**Setting the lattice parameter a of ZrSnS2 (R-3m) through the pressure**

The question is at which pressure the lattice parameter a of ZrSnS2 (R-3m) reaches 3.425 Å, within 0.002 Å. It is answered by calculations with LDA in CP2K. At settings other than 0, 0.5, 1 and 2 GPa, no runs could be done.

The search begins at 0 GPa, where the result is 3.443 Å. The current result is too high, and pressure usually shortens the lattice parameters. This fixes the side on which the next setting is chosen. At 0.5 GPa the calculation gives 3.434 Å.

By a linear estimate based on the last two runs, the target lies at about 1.00 GPa. The next run is therefore at 1 GPa, with the result 3.426 Å. The result therefore agrees with the target of 3.425 Å within the tolerance, and no further run is needed.